The question is this. At which strain along [001] under uniaxial stress does the mean nearest-neighbour distance of Zr4HfN5 (I4/m) reach 2.2276 Å, within 0.0020 Å? Calculations with LDA in SIESTA 5.4.2 will answer it. The choice of setting is limited. A run can be made at -1.5, -1, -0.5 and 0 % only.

The search starts at -1 %, which gives 2.2325 Å.

So far the result is too high. It is known that stretching a crystal usually moves its atoms apart. The search therefore moves to -1.5 %. The value there is 2.2246 Å.

No available setting meets the target. The results for -1.5 % and -1 % enclose 2.2276 Å, yet both fall outside the tolerance. Of these, -1.5 % comes nearest, with 2.2246 Å. Linear interpolation places the target at about -1.31 %.